For TiSi2C3 (I-4m2), which biaxial strain in the (001) plane gives a minimum optical phonon frequency of 207.99 cm⁻¹? Within 0.90 cm⁻¹ is close enough. Calculations with PBE in the unnamed code will tell. Bear in mind that the runs are limited to -2, -1, 0, +1 and +2 %.

At +2 %, the starting point, the value is 221.21 cm⁻¹. The first setting was the outermost one available. Its value was too high. So the remaining choices all lie on one side. We try 0 % next and obtain 213.35 cm⁻¹. Fit a straight line to the last two points. It meets the target at about −1.4 %. So the next run is at −1 %, the nearest setting, and gives 208.60 cm⁻¹. This meets the target of 207.99 cm⁻¹. We stop here.